Finding the strain along [100] under uniaxial stress at which Ba2HfTiO6 (P4/mmm) reaches a wanted density

This search targets a density of 7.329 g/cm³ (within 0.007 g/cm³) for Ba2HfTiO6 (P4/mmm), varying the strain along [100] under uniaxial stress. All runs use r2SCAN+D3(BJ) in the unnamed plane-wave code. Runs can be performed at -3.6, -2.4, -1.2 and 0 %, but not at any intermediate setting.

At -1.2 %, the first result is 7.372 g/cm³. The value we have is too high, and stretching a crystal usually lowers its density. This places the next run at 0 %, which returns 7.326 g/cm³. That result meets the target of 7.329 g/cm³ within the tolerance, and we stop after two runs. By interpolation, the setting for exactly 7.329 g/cm³ is close to -0.08 %.